**Searching crystals of space group P-62m that contain nitrogen for one with the wanted density**

I went looking among 10 crystals of space group P-62m that contain nitrogen for one with a density of 11.573 g/cm³ (tolerance 0.200 g/cm³), running UPET with PET-OMAD-S on one candidate after another.

Here are the candidates with their mean atomic mass, which I had beforehand:

| candidate | mean atomic mass (u) |
|---|---|
| ZrTa2N3 | 83 |
| NbVN2 | 43 |
| TaNb3V2N6 | 54 |
| TaNb5N6 | 61 |
| Re3S3N2 | 85 |
| Zr2HfTa3N6 | 82 |
| ZrNb2N3 | 53 |
| Ta2WN3 | 98 |
| NbN | 53 |
| Hf3S3N2 | 82 |

For crystals of space group P-62m that contain nitrogen, previous results suggest that a higher mean atomic mass tends to mean a higher density, and I picked candidates accordingly.

First up was Hf3S3N2, at 8.929 g/cm³. Too low. Next I took Ta2WN3, whose mean atomic mass is higher (98 u), and got 14.712 g/cm³. Following a straight line through the last two results, the target lies at a mean atomic mass of about 89 u. The nearest crystal left is Re3S3N2 (85 u), and its result was 11.450 g/cm³. So this is the crystal I was looking for, and I stopped after three runs.